Screening crystals with the rock-salt structure for a crystal with a given volume per atom

The aim is to find which of 10 crystals with the rock-salt structure has a volume per atom of 18.83 Å³ within 0.50 Å³. Calculations with BLYP in the unnamed code treat the candidates one after the other.

All candidates come with a known mean atomic mass, given in the following table.

\begin{tabular}{lr}
\hline
candidate & mean atomic mass (u) \\
\hline
SrO & 51.81 \\
CoO & 37.47 \\
CaO & 28.04 \\
ScS & 38.51 \\
MgO & 20.15 \\
BaO & 76.66 \\
ZrS & 61.64 \\
FeO & 35.92 \\
TaC & 96.48 \\
KI & 83.00 \\
\hline
\end{tabular}

Earlier results for crystals with the rock-salt structure show that those with a higher mean atomic mass mostly have a larger volume per atom, and this guides the choice of candidates.

BaO comes first, with a calculated volume per atom of 22.56 Å³. A lower mean atomic mass should lower the result, so we calculate ZrS, with 61.64 u, and find 18.88 Å³. This makes it the crystal sought, and the search stops here.